**Selecting among crystals of space group R-3 that contain oxygen by lattice parameter a**

To find a crystal with a lattice parameter a of 5.205 Å within 0.050 Å among 11 crystals of space group R-3 that contain oxygen, candidates are calculated one after another with vdW-DF-C09 in SIESTA 5.4.2. Each candidate comes with a known mean atomic mass, listed here.

```
candidate  mean atomic mass (u)
ScFeBi2O6                 61.48
Li2VSbO6                  28.26
Ba2LaSbO6                 63.13
Ba2BiSbO6                 70.14
Li2TaSbO6                 41.26
VMnB2O6                   22.35
Na2SnH6O6                 17.78
Li2SbPO6                  26.26
Li2NbSbO6                 32.45
BaBiO3                    78.86
TiFeBi2O6                 61.77
```

The choice is guided by earlier results for crystals of space group R-3 that contain oxygen: in these, a higher mean atomic mass mostly comes with a larger lattice parameter a.

The first candidate is Ba2BiSbO6, with a lattice parameter a of 6.137 Å.

Since the result exceeds the target, the next choice is Li2NbSbO6, whose mean atomic mass of 32.45 u is lower. It yields 5.190 Å.

This crystal is the one sought, which ends the search after two runs.